Calculations with PET-OMat-S in UPET locate the biaxial strain in the (001) plane that brings the volume per atom of LaPd2P2 (I4/mmm) to 17.74 Å³, within 0.03 Å³. The runs are restricted to 0, +1.2, +2.4 and +3.6 %.

At +2.4 % the result is 18.18 Å³. The result is too high, and because stretching a crystal usually gives it more volume, the correction points toward 0 %. The run there gives 17.76 Å³. The target of 17.74 Å³ is thus met within the tolerance.